Calculations with PBEsol in GPAW are carried out on 14 films with (110) faces that contain oxygen, one at a time, to find one with a band gap of 2.986 eV, within 0.100 eV.

For all candidates, the mean nearest-neighbour distance has already been calculated. The values are collected below.

```
candidate      crystal structure                    film  mean nearest-neighbour distance (Å)
ZnO(110)             zinc blende                   6.4 Å                               1.8993
Lu2Si2O7(110)               C2/m                  10.6 Å                               1.7368
CdO(110)             zinc blende                   5.4 Å                               2.0995
TaAlO4(110)               I4_1md                   6.9 Å                               1.8740
MgO(110)                       –  7 Å, Mg at the surface                               2.0411
MgV2O6(110)                 C2/m                   9.8 Å                               1.7181
SnSiO4(110)               C222_1                  10.2 Å                               1.7040
ZrO2(110)               I4_1/amd                   7.1 Å                               1.9862
LaSO(110)                   Cmce                  13.4 Å                               2.2288
HfTiO4(110)               I4_1md                   4.7 Å                               1.8608
Cd3Hg2O5(110)                  –  8 Å, Hg at the surface                               2.3014
SiCO4(110)                C222_1                  13.3 Å                               1.3977
TiO2(110)                   C2/m                   7.1 Å                               1.8218
Ge2N2O(110)               Cmc2_1                  19.7 Å                               1.7981
```

Among films with (110) faces that contain oxygen, a larger mean nearest-neighbour distance has mostly been found together with a smaller band gap in earlier results, and the search is directed accordingly.

The first candidate is TiO2(110), whose band gap comes out as 2.843 eV. Being below the target, this result points to a crystal with a smaller mean nearest-neighbour distance. Ge2N2O(110), whose mean nearest-neighbour distance is 1.7981 Å, gives 2.080 eV. Contrary to expectation, the result for Ge2N2O(110) is further from the target. The mean nearest-neighbour distance alone does not account for the behaviour, and the search continues. As the result is too low, a candidate with a smaller mean nearest-neighbour distance is taken next. For SnSiO4(110) (1.7040 Å), the calculation gives 2.506 eV. The value lies below the target. The search therefore moves to SiCO4(110), whose mean nearest-neighbour distance of 1.3977 Å is smaller, and obtains 2.958 eV. This is the crystal that was sought, and the search concludes here.